## Searching crystals that contain titanium for a chosen volume per atom

The question is which of 13 crystals that contain titanium has a volume per atom of 10.40 Å³, within 0.20 Å³. We calculate the volume per atom one candidate at a time, with PET-OMat-S in UPET 0.3.1. For every candidate we already have the mean atomic mass, and the table gives it.

| candidate | mean atomic mass (u) |
|---|---|
| Zr2HfTiN4 (Cm) | 58.10 |
| Ti2NbVSi8 (Pmm2) | 38.69 |
| HfTiO4 (I-4m2) | 48.39 |
| TiTa2VO8 (P2/m) | 49.06 |
| ZrTi2NbN4 (P4/mmm) | 41.99 |
| TiZnNi2 (Pmmm) | 57.66 |
| TiCoPt3Si10 (R3m) | 64.86 |
| TiNi3Ir3W (Pmm2) | 123.06 |
| Ti3NiRh2 (P-3m1) | 68.02 |
| TiNbSiC (R3m) | 45.22 |
| TiGe3O8 (Pmmm) | 32.81 |
| Ti2N (P-31m) | 36.58 |
| TiGa3In2Sb6 (Pmm2) | 101.44 |

We are guided by earlier results for crystals that contain titanium, in which those with a higher mean atomic mass mostly show a larger volume per atom.

We start with Ti2NbVSi8, which gives 14.23 Å³. That is too high, so we turn to a crystal with a lower mean atomic mass: TiGe3O8, whose mean atomic mass is 32.81 u. It gives 10.03 Å³. Treating the last two results as lying on a straight line, we expect the target near a mean atomic mass of 33.33 u. We take Ti2N, whose mean atomic mass of 36.58 u is closest, and get 12.30 Å³. After three runs, the search ends without a match. Going by the results so far and the rule we used to guide the search, the crystal we want should have a mean atomic mass between 32.81 u and 36.58 u. None of the untried candidates lies in that interval. The closest result was that of TiGe3O8, at 10.03 Å³.